A search was undertaken among 10 crystals that contain germanium for a maximum zone-centre phonon frequency without LO shift of 246 cm⁻¹, within 20 cm⁻¹. Candidates are treated individually, with PET-OMat-S in UPET 0.3.1. The mean atomic mass of each candidate is already known and is listed in the following table.

| candidate | structure | mean atomic mass (u) |
|---|---|---|
| VCuGe2O6 | R3 | 35.6 |
| HfPd6Si3Ge3 | P-6m2 | 86.1 |
| AlFe3Ge | Pm-3m | 53.4 |
| Si2Ge7Sn | R3m | 68.3 |
| Hf2GeSn | P3m1 | 137.1 |
| Si4GeSn5 | Imm2 | 77.9 |
| AuPdGe2 | Pmn2_1 | 112.2 |
| TiGeSnC | Pmm2 | 62.8 |
| VRu4Ge | P-6 | 88.0 |
| Si4GeSn2C5 | P3m1 | 40.2 |

Earlier results for crystals that contain germanium show that those with a higher mean atomic mass mostly have a lower maximum zone-centre phonon frequency without LO shift, and this guides the choice of candidates.

The search started from TiGeSnC, for which the calculated maximum zone-centre phonon frequency without LO shift is 578 cm⁻¹. Because the result is too high, a candidate with a higher mean atomic mass followed, namely Hf2GeSn with 137.1 u. The calculated value is 179 cm⁻¹. Because the result is too low, a candidate with a lower mean atomic mass followed, namely VRu4Ge with 88.0 u. The calculated value is 336 cm⁻¹. The last two results, taken on a straight line, point to a mean atomic mass of approximately 116.1 u. This is best matched among the remaining crystals by AuPdGe2, with 112.2 u. The result was 196 cm⁻¹. The search is complete, and it has not produced a match. Taking the results to date and the guiding rule into account, the mean atomic mass of the wanted crystal should be between 88.0 u and 112.2 u. The untried candidates do not include any with a value in that interval. The closest result obtained was 196 cm⁻¹, for AuPdGe2.